## Searching among crystals of space group Cm that contain phosphorus for a crystal with a chosen effective electron mass

The aim is to find which of 10 crystals of space group Cm that contain phosphorus has an effective electron mass of 0.124 mₑ, within 0.010 mₑ, calculating one candidate at a time with PBEsol in VASP.

Listed here is band gap for the candidates, as found in earlier calculations.

| candidate | band gap (eV) |
|---|---|
| AlGa4InAs5P | 0.52 |
| B3SbAsP | 0.56 |
| GaIn2P3 | 0.74 |
| Cs4P3Cl3 | 0.58 |
| AlInSbP | 0.46 |
| Al3SbAsP | 0.77 |
| AlGa2InSb2AsP | 0.37 |
| Ga3In3AsP5 | 0.41 |
| K4AgAuP2 | 0.96 |
| Al5In3Sb4As2P2 | 0.45 |

For crystals of space group Cm that contain phosphorus, earlier results indicate that effective electron mass is mostly larger where band gap is larger. The search uses this to pick candidates.

1. A first calculation on Cs4P3Cl3 yields 2.546 mₑ.
2. Since the result is above the target, AlGa2InSb2AsP is chosen next for its smaller band gap of 0.37 eV. Its result is 0.043 mₑ.
3. Joining the last two results by a straight line gives a band gap of about 0.38 eV. Ga3In3AsP5, with 0.41 eV, is nearest among those left and yields 0.060 mₑ.
4. Next, B3SbAsP is chosen, since its band gap of 0.56 eV lies nearest to the 0.56 eV given by a straight line through the last two results. It gives 0.294 mₑ.
5. From the last two results, a straight line points to a band gap of about 0.45 eV. Closest to that is Al5In3Sb4As2P2, with 0.45 eV, which gives 0.119 mₑ.

Here the result is within the tolerance around the target 0.124 mₑ, so this is the crystal sought.